Which biaxial strain in the (111) plane gives BaSrZr2O6 (Fm-3m) a volume per atom of 14.685 Å³, within 0.020 Å³? This is found by calculation, with PET-MAD-S 1.6 in UPET 0.3.1. Runs are possible only at -0.8, 0, +0.8 and +1.6 %.

A first run is made at 0 %. It gives 14.548 Å³.
The value so far is too low. Since stretching a crystal usually gives it more volume, the next setting is +1.6 %, on the side this points to. It gives 14.844 Å³.
Drawing a straight line through the last two results puts the target near +0.74 %. At +0.8 %, the nearest available, the value is 14.694 Å³.
The result is within the tolerance. The search is complete after three runs.